**A search for a set effective electron mass across crystals that contain silicon**

Among 10 crystals that contain silicon, we look for one whose effective electron mass equals 1.102 mₑ within 0.020 mₑ. CP2K 2026.2 calculates the effective electron mass at the PBEsol level for one candidate at a time. Earlier calculations give the band gap of each candidate, as listed below.

```
candidate,structure,band gap (eV)
Hf2SiSnO8,I-4m2,3.433
ZrSi2SnO8,Immm,2.251
Zr2SiGeO8,C2/m,1.106
LiTaSiO5,C2/c,3.791
ZrSi2GeSn2N8,Pm,1.471
Os2Si3,Pbcn,0.877
Si3GeO8,C2/m,3.348
Si3SnO8,P3,3.275
SiGe2SnO8,Immm,1.354
SnSiO4,Cc,2.762
```

Earlier results for crystals that contain silicon show that a larger band gap mostly goes with a larger effective electron mass. This guides the choice of the next candidate.

The first candidate is SiGe2SnO8, with an effective electron mass of 0.214 mₑ.

Below target. Next comes LiTaSiO5, with a larger band gap (3.791 eV), and the result is 1.094 mₑ.

This crystal satisfies the target of 1.102 mₑ within the tolerance, and the search closes after two runs.